At which pressure does the lattice parameter a of Ti3WSi4 (Pm) reach 4.9011 Å, within 0.0030 Å? Calculations with PBE in Quantum ESPRESSO answer this. Each candidate setting must come from this list: 0, 2.5, 5 and 7.5 GPa.

We start at 0 GPa and obtain 4.9604 Å. The current value is too high. It is known that pressure usually shortens the lattice parameters, so the search shifts to 5 GPa and finds 4.9195 Å. A linear estimate places the target around 7.2 GPa. We take the nearest setting, 7.5 GPa, and obtain 4.9013 Å. This one is within the tolerance, and the search finishes.